The aim here is to find the share of In replaced by Ga that gives AlIn5N6 (P31m) a lattice parameter c of 5.455 Å, within 0.020 Å. All runs use PBE, in VASP. The available runs are limited to 0, 40, 60, 80 and 100 %.

Starting at 60 %, the value is 5.407 Å. The value is too low. The direction is not yet known. A second run at 0 % gives 5.657 Å. By a linear estimate from the last two runs, the target lies at about 48 %. The next run is at 40 %, the closest setting. It gives 5.464 Å. This meets the target of 5.455 Å within the tolerance. The search is complete.